At what thickness of a film with (100) faces does the mean nearest-neighbour distance of AlAgHg2S4 (I-42m) come to 2.3384 Å, within 0.0020 Å? Calculations with HSE06 in the unnamed plane-wave code provide the answer. Only a fixed set of settings could be run, namely 5.8, 8.6, 11.5 and 14.4 Å.

At 8.6 Å, the first calculation yielded 2.3181 Å. The value was too low. Since one run alone does not indicate the direction, a second run followed at 14.4 Å, giving 2.3384 Å. This meets the target: at 14.4 Å, the value is 2.3384 Å. The search took two runs.